# Target minimum direct gap for SiO2 (P6_222): search over the biaxial strain in the (10-10) plane

We search for the biaxial strain in the (10-10) plane that brings the minimum direct gap of SiO2 (P6_222) to 6.569 eV ± 0.010 eV. All runs use r2SCAN in VASP. Runs are possible only at -2, -1, 0, +1 and +2 %.

The first run, at −1 %, gives 6.539 eV. The value is too low, and the direction is not yet known. A run at +1 % gives 6.408 eV. That moved away from the target. We switch to −2 % and get 6.571 eV. That is close enough to 6.569 eV. No further runs are needed.